# Finding a crystal with a given Debye temperature among crystals that contain silicon

The task is to find, among 10 crystals that contain silicon, a crystal with a Debye temperature of 1065 K. The tolerance is 20 K. The calculations use r2SCAN in the unnamed code, one candidate at a time. The table below gives the volume per atom for each candidate. These values come from earlier calculations.

```
candidate          structure  volume per atom (Å³)
GdSiO                   R-3m                 17.81
TiTaSi4                 P2/c                 14.19
SiGe2Sn3N8                Cm                 11.27
TiSi2                   Fddd                 13.96
Si4GeC5                 P3m1                 10.64
TaSi2                   Fddd                 14.56
Si4SnC5                 P3m1                 11.42
CoSi2               fluorite                 12.51
BaSiO3      cubic perovskite                 10.89
Si2GeSn3N8                Cm                 10.98
```

Earlier results for crystals that contain silicon show a pattern. Those with a larger volume per atom mostly have a lower Debye temperature. This guides our choice among them.

The first candidate is SiGe2Sn3N8. Its Debye temperature comes out at 648 K. This result is too low. A crystal with a smaller volume per atom is tried next. That is Si4GeC5, with a volume per atom of 10.64 Å³. It gives 1057 K. This crystal meets the target within the tolerance. No further candidates are needed.